Which of 11 crystals that contain tin has a bulk modulus of 153.19 GPa, within 4.00 GPa? We calculate the bulk modulus one candidate at a time with SevenNet-l3i5 in SevenNet. From earlier calculations we already know the formation energy of every candidate. The table collects these values.

| candidate | formation energy (eV/atom) |
|---|---|
| ZrSnO3 (R3m) | -2.416 |
| Mg2SiSnN4 (C2) | -0.759 |
| Cu5PdSn2 (Pmm2) | -0.107 |
| Ca3SnO (Pm-3m) | -1.630 |
| SiGe2Sn3 (P3m1) | 0.090 |
| Zr3GaMo3Sn (R3) | -0.268 |
| Ag7AuSn (Imm2) | -0.021 |
| BaSrTiSnO6 (F-43m) | -2.651 |
| Sr2HfSnN4 (C2/m) | -0.853 |
| Si3Ge3Sn2 (P2_1) | 0.074 |
| Li2Sn2C3 (R3m) | 0.782 |

To choose candidates, we use a trend from earlier results: among crystals that contain tin, a higher formation energy mostly comes with a lower bulk modulus.

First we compute Mg2SiSnN4 and find a bulk modulus of 141.03 GPa.

That is too low, so we take a crystal with a lower formation energy: Sr2HfSnN4, with -0.853 eV/atom. It gives 137.16 GPa.

With Sr2HfSnN4, the value moves the wrong way, which shows that the formation energy is not the only factor. We keep searching. We need a lower formation energy and take Ca3SnO, with -1.630 eV/atom. It returns 57.16 GPa.

The result for Ca3SnO moves away from the target, against the rule of thumb, so the formation energy is not all that counts. The search continues. We need a lower formation energy and take BaSrTiSnO6, with -2.651 eV/atom. It returns 152.10 GPa.

That matches the target 153.19 GPa within the tolerance, and the search stops at this crystal after four runs.